The target is an ionisation energy of 4.117 eV, with a tolerance of 0.200 eV, among 13 films with (110) faces. Each candidate is calculated separately with LDA in CP2K. Before these calculations, the structures had been relaxed with PBE. For each candidate, the band gap from earlier calculations is as follows.

\begin{tabular}{lrrr}
\hline
candidate & crystal structure & film & band gap (eV) \\
\hline
SiGeO4(110) & C222\_1 & 10.2 Å & 3.8 \\
Y2Sc2InN5(110) & I4/mmm & 4.7 Å & 0.3 \\
CsRbGeF6(110) & F-43m & 6.4 Å & 5.9 \\
Cs2KScCl6(110) & Fm-3m & 11.7 Å & 3.5 \\
InP(110) & – & 8 Å, P at the surface & 1.1 \\
K2MgMnF6(110) & C2/m & 6.2 Å & 2.1 \\
Pb2SeS(110) & P4mm & 12.3 Å & 1.1 \\
Sc2AlN3(110) & I4/mmm & 6.6 Å & 0.7 \\
InN(110) & zinc blende & 3.6 Å & 1.1 \\
SiC(110) & zinc blende & 4.6 Å, H-capped & 2.7 \\
CsTlICl(110) & P4mm & 3.5 Å & 2.8 \\
Na4H3F(110) & P4/mmm & 9.6 Å & 3.5 \\
Y2Si2O7(110) & C2/m & 5.4 Å & 3.5 \\
\hline
\end{tabular}

The choice follows a trend seen in earlier results for films with (110) faces: those with a larger band gap mostly have a higher ionisation energy as well.

The search begins with InN(110), which gives 5.857 eV. The result is above the target, so I moved to a crystal with a smaller band gap, namely Y2Sc2InN5(110) at 0.3 eV. It gives 3.671 eV. From the last two results, the linear estimate is a band gap of about 0.5 eV. Among those left, Sc2AlN3(110) is nearest with 0.7 eV. It gives 3.986 eV. The value is acceptably close to 4.117 eV, which makes this crystal the answer.